## Crystals that contain tellurium: selection by bulk modulus

The aim is to find, among 12 crystals that contain tellurium, one with a bulk modulus of 74.69 GPa to within 2.00 GPa. Candidates are calculated one after another using LDA in CP2K.

Known from earlier calculations, the volume per atom of the candidates is as follows.

```
candidate     structure  volume per atom (Å³)
SbTe              P-3m1                  31.0
SnSb2Te2Se2        R-3m                  27.4
InTe               C2/m                  30.1
CdPb2Te2S         P-3m1                  27.6
Sn2Pb2TeSe2S       Pmmm                  26.9
CrAgTeSe            R3m                  22.0
Ga3InTe4           P3m1                  30.5
Zn2CdHgTe4         P3m1                  30.4
PTeI               P3m1                  28.4
Cd4TeSe2S          Pmmm                  22.5
Cd3HgTe2SeS        P3m1                  29.8
Al2HgTe4          P-42m                  31.0
```

Previous results show a trend within crystals that contain tellurium: a larger volume per atom mostly goes with a lower bulk modulus. The search uses this to choose.

First in line is CdPb2Te2S. Its calculated bulk modulus is 57.69 GPa.

Since the result falls short of the target, the next candidate is Cd4TeSe2S, with a smaller volume per atom of 22.5 Å³. Its result is 73.69 GPa.

The result matches the target of 74.69 GPa within the tolerance, so this is the crystal that was looked for.